This record follows a search through 10 films with (010) faces for an electron affinity of 4.05 eV, within 0.09 eV. Each candidate is calculated in turn with PBEsol, using VASP 6.6.1.

The band gap of each candidate is known from earlier calculations and is listed below.

```
candidate          crystal structure    film  band gap (eV)
Al2O3(010)                      Pbcn   7.2 Å            2.4
Sc2AlInN4(010)                    Cm   7.8 Å            0.5
AlGaInSb3(010)                  Imm2   8.9 Å            0.6
BaCl2(010)                      Pnma   9.3 Å            5.0
ZnInAgTe3(010)                    Cm   4.5 Å            1.4
MgZn2Cd2Te5(010)                Imm2   4.5 Å            2.1
CaPbF4(010)                   P2_1/m   3.8 Å            5.1
Ca2Si2As3Br3(010)                 Cm   8.2 Å            1.1
GaIn3N4(010)                      Cm   3.4 Å            1.2
LaSbO4(010)                     Pbcn  12.9 Å            2.7
```

The choice is guided by what earlier results show for films with (010) faces: where the band gap is larger, the electron affinity is mostly smaller.

1. For the first candidate, BaCl2(010), the electron affinity comes out as 1.64 eV.
2. Too low. Moving to a smaller band gap, the search takes AlGaInSb3(010), at 0.6 eV, which returns 4.07 eV.

This crystal meets the target of 4.05 eV, and the search stops after two runs.